The question is which of 15 crystals of space group Imm2 has a band gap of 0.754 eV, within 0.090 eV. I calculated the band gap for one candidate at a time, with PBEsol+D3 in SIESTA.

This table lists the known mean atomic mass of every candidate.

| candidate | mean atomic mass (u) |
|---|---|
| In3AsP2 | 80.22 |
| MgZn2O3 | 33.84 |
| In3SbAsP | 95.35 |
| Mg4CdSe4S | 55.76 |
| GaIn2Sb3 | 110.77 |
| NaNO2 | 17.25 |
| LiNO2 | 13.24 |
| Ga5Sb4As | 91.06 |
| Mg6SiGeSn | 40.58 |
| Al3AsP2 | 36.30 |
| GaIn2As3 | 87.35 |
| Ga3SbP2 | 65.48 |
| Ga3AsP2 | 57.67 |
| Zn4CdSe4S | 72.19 |
| KNO2 | 21.28 |

Earlier results for crystals of space group Imm2 show that those with a higher mean atomic mass mostly have a smaller band gap. I used that to choose among the candidates.

1. The search began with GaIn2As3. That gives 0.000 eV.
2. The value is too low. Next came Ga3SbP2, with a lower mean atomic mass of 65.48 u. That gives 0.696 eV.

So this is the crystal that meets 0.754 eV.